The aim is to find, among 9 cadmium-doped crystals that contain carbon, one with a change in volume per atom of 1.6 %, to within 0.1 %. The change in volume per atom is calculated with r2SCAN in VASP 6.6.1, one candidate at a time.

For each candidate, the distance to the site's neighbours from earlier calculations is as follows.

```
candidate,crystal structure,defect,mean distance to neighbours (Å)
CoCO3,R-3c,"Cd-doped, cell of 40 atoms",2.263
Cr2AlC,P6_3/mmc,"Cd-doped, cell of 32 atoms",2.783
TiNbAlC,P-6m2,"Cd-doped, cell of 32 atoms",3.003
NaCNO,R3m,"Cd-doped, cell of 32 atoms",2.606
Al4C3,R-3m,"Cd-doped, cell of 28 atoms",2.313
SiC,P6_3mc,"Cd-doped, cell of 32 atoms",2.166
CuCSN,P6_3mc,"Cd-doped, cell of 32 atoms",2.253
MgCO3,R-3c,"Cd-doped, cell of 40 atoms",2.265
SrCO3,R-3c,"Cd-doped, cell of 40 atoms",2.351
```

Earlier results for cadmium-doped crystals that contain carbon show that those with a larger distance to the site's neighbours mostly have a smaller change in volume per atom, which guides the choice.

Candidate one is Cd-doped CuCSN: 5.5 %. As the value is above the target, Cd-doped Cr2AlC is chosen next for its larger distance to the site's neighbours of 2.783 Å. It yields 1.6 %. That matches the target of 1.6 % within the tolerance, so this is the crystal looked for, found after two runs.